We run UPET with PET-MAD-S 1.6 at several values of the share of Pt replaced by Pd until the lattice parameter a of Pt2SiGe (Pmc2_1) lies within 0.008 Å of 3.636 Å. The setup permits runs at 0, 25, 50, 75 and 100 %. No intermediate or further settings enter the calculation.

We start at 50 % and obtain 3.582 Å. We are below the target and do not yet know the direction, so we probe 100 %. The result is 3.483 Å. A linear estimate from the last two runs places the target near 23 %. We run at 25 %, the closest setting available, and obtain 3.613 Å. From a linear estimate through the last two points, the target lies at about 12 %. At the nearest setting, 0 %, we find 3.641 Å. The value falls within the tolerance. We stop the search.